The aim is to find which of 8 crystals of space group P3m1 has a minimum direct gap of 3.00 eV, within 0.10 eV. The minimum direct gap is calculated for one candidate at a time with G0W0@HSE06 in VASP. Before these calculations, the structures were relaxed with a different method, PBEsol.

The mean atomic mass is already known for each candidate and is listed in the table below.

```
candidate	mean atomic mass (u)
InBN2	38
GaBN2	27
AlBN2	16
Al2GaInN4	37
HgPbSeS	130
ScAl2InN4	34
YAl2InN4	39
Al2InBN4	29
```

Among crystals of space group P3m1, a higher mean atomic mass has mostly come with a smaller minimum direct gap in earlier results. The search used this to decide which candidate to try.

We start with Al2GaInN4, which gives a minimum direct gap of 2.76 eV. The value lies below the target. The next candidate, ScAl2InN4, has a lower mean atomic mass of 34 u and gives 3.05 eV. This crystal meets the target within the tolerance, which ended the search after two runs.